**Target net spin moment per atom: a search over crystals of space group R3m**

Which of 15 crystals of space group R3m has a net spin moment per atom of 0.293 μB, within 0.040 μB? We compute the net spin moment per atom one candidate at a time with PBE in the unnamed plane-wave code.

From earlier calculations, the candidates have the following mean nearest-neighbour distances:

```
candidate       mean nearest-neighbour distance (Å)
MnFe2Co2NiPdPt                               2.5230
MnZn4Se5                                     2.4878
Mg2ZnCuO4                                    2.1297
DyTlTeSe                                     3.0801
Ta3AlCo8                                     2.4767
Co4Ni2Rh                                     2.4893
VCrCd2Pt2                                    2.6671
Co2Ni3Cu2                                    2.4879
AlCo8W3                                      2.4543
GaFeAs2O6                                    1.8512
NaLiMgMn3O8                                  1.9371
AlInCuO4                                     1.9532
Co3Ni2Pt3                                    2.5521
MnZnSe2                                      2.5029
HfTi4Cr2N7                                   2.1164
```

Earlier results show that, for crystals of space group R3m, the net spin moment per atom is mostly larger when the mean nearest-neighbour distance is larger. This guides which candidate comes next.

1. The first candidate is VCrCd2Pt2, with a net spin moment per atom of 0.990 μB.
2. Too high. Next is Mg2ZnCuO4, with the smaller mean nearest-neighbour distance of 2.1297 Å, giving 0.125 μB.
3. Too low. Next is Ta3AlCo8, with the larger mean nearest-neighbour distance of 2.4767 Å, giving 0.279 μB.

The result is within tolerance, so this is the crystal sought, and the search ends after three runs.